Sought is the biaxial strain in the (10-10) plane that brings the density of Zr2Hf2N3 (R3m) to 10.43 g/cm³, to within 0.01 g/cm³, as calculated with PBE in VASP. Results can be obtained for -2.25, -1.5, -0.75 and 0 %, and for no other settings.

A first calculation at 0 % yields 10.13 g/cm³. The value so far is too low. Since stretching a crystal usually lowers its density, the next setting is -0.75 %, which gives 10.21 g/cm³. From the last two runs, a linear estimate gives about -2.81 %. Of the settings available, -2.25 % is nearest: 10.43 g/cm³. This is within the tolerance, so the search ends here.